Share of Sb replaced by P required for a given volume per atom of InSb (zinc blende)

Calculations with PBE, carried out in VASP, are used to find the share of Sb replaced by P that brings the volume per atom of InSb (zinc blende) to 26.41 Å³, within 0.50 Å³. The data cover the settings 0, 25, 50, 75 and 100 % and no others.

The search begins at 0 %, with a result of 36.55 Å³. Too high a value at the very first setting, which lies at one end of the range, leaves settings on one side only. Of these, 50 % is tried next and gives 31.23 Å³. The last two runs, joined by a straight line, point to roughly 95 %. 100 % is the closest setting available and yields 26.44 Å³. The search is complete after three runs, since the result lies within the tolerance.